**Finding the biaxial strain in the (110) plane that gives Mn2InAu (P4/mmm) the right maximum atomic spin moment**

The aim here is to find the biaxial strain in the (110) plane at which the maximum atomic spin moment of Mn2InAu (P4/mmm) reaches 3.694 μB, within 0.006 μB. Calculations with PBE in VASP provide the answer. Runs are available at -2, -1, 0, +1 and +2 % and at no other settings.

Starting at -1 %, the calculation returns 3.632 μB. The result lies below the target. To find out which way to go, a second run is made at 0 %, and it gives 3.665 μB.

A straight line through the last two runs reaches the target at about +0.9 %. The nearest available setting is +1 %, which gives 3.695 μB. This result is close enough to the target of 3.694 μB, and the search stops.